At which pressure does BiFeO3 (R3m) have a net spin moment per atom of 0.527 μB, within 0.001 μB? The calculations below, done with PBEsol in VASP, answer this. We can only run the calculations at 0, 4, 8, 12 and 16 GPa.

The first run, at 0 GPa, gives 0.606 μB.

With the first run at the limit of the range giving a value that was too high, every remaining setting lies on one side of it. Next in line was 4 GPa, which gave 0.530 μB.

Right direction, too short a step. Going further, to 8 GPa, gives 0.527 μB.

This meets the target of 0.527 μB within the tolerance, and the search stops after three runs.